**Screening crystals that contain gallium for a given maximum zone-centre phonon frequency without LO shift**

We search 13 crystals that contain gallium for a maximum zone-centre phonon frequency without LO shift of 232.37 cm⁻¹, within 5.00 cm⁻¹, calculating one candidate after another with PET-OMat-S+D3(BJ) as implemented in UPET 0.3.1. The bulk modulus of every candidate is already known from earlier calculations. The table below collects these values.

| candidate | bulk modulus (GPa) |
|---|---|
| Ga12BiSb2As3P6 (P1) | 65.0 |
| AlGa4InSb6 (R3) | 48.4 |
| GaInS2 (P6_3mc) | 31.9 |
| GaInSe2 (P-3m1) | 29.6 |
| AlGa4N5 (Cm) | 180.4 |
| GaInTeSe (Cm) | 25.6 |
| AlGa2In3Sb6 (P3m1) | 44.3 |
| Ga2In2Sb2AsP (Pm) | 52.5 |
| GaIn4Sb3As2 (Cm) | 47.3 |
| Ga8Se5S3 (P3m1) | 32.7 |
| GaAgBr4 (C2/m) | 20.6 |
| Al2Ga5InSb8 (Cm) | 50.1 |
| GaIn5P6 (Pm) | 66.6 |

Looking at earlier results for crystals that contain gallium, a higher bulk modulus usually comes with a higher maximum zone-centre phonon frequency without LO shift. The search makes use of this. We begin with GaInSe2, whose maximum zone-centre phonon frequency without LO shift comes out as 259.62 cm⁻¹. With the result above the target, we try GaAgBr4, whose bulk modulus of 20.6 GPa is lower. Its result is 228.86 cm⁻¹. That settles it: this is the crystal the search set out to find.